## A worked search: the maximum zone-centre phonon frequency without LO shift of crystals of space group P-3m1

Which of 12 crystals of space group P-3m1 had a maximum zone-centre phonon frequency without LO shift of 211.16 cm⁻¹, within 20.00 cm⁻¹? To find out, we calculated the maximum zone-centre phonon frequency without LO shift of one candidate at a time, using SevenNet-0 in SevenNet.

The table below lists the mean atomic mass of each candidate, which was already known before the search.

| candidate | mean atomic mass (u) |
|---|---|
| K5LiF6 | 26 |
| Ce2TeS2 | 94 |
| Hf3Mo3C2N4 | 75 |
| Ti2MoN3 | 39 |
| Nb4CN3 | 53 |
| ZrMoN2 | 54 |
| Cr2MoN3 | 40 |
| YTiAl2O6 | 29 |
| Mg3SO2 | 23 |
| HfTiIn2Si2 | 85 |
| Ce2ZrS6 | 63 |
| CuAu5Sn6 | 147 |

We used a trend seen in earlier results for crystals of space group P-3m1: those with a higher mean atomic mass mostly had a lower maximum zone-centre phonon frequency without LO shift. This guided which candidate we picked.

1. We began with Hf3Mo3C2N4 and obtained a maximum zone-centre phonon frequency without LO shift of 587.54 cm⁻¹.
2. The result was above the target. We therefore picked CuAu5Sn6, with a higher mean atomic mass of 147 u, and got 157.43 cm⁻¹.
3. We were below the target. Following the rule of thumb, we tried Ce2TeS2, whose mean atomic mass of 94 u is lower. The result was 221.87 cm⁻¹.

Since this matched the target of 211.16 cm⁻¹ closely enough, we had found the crystal we wanted.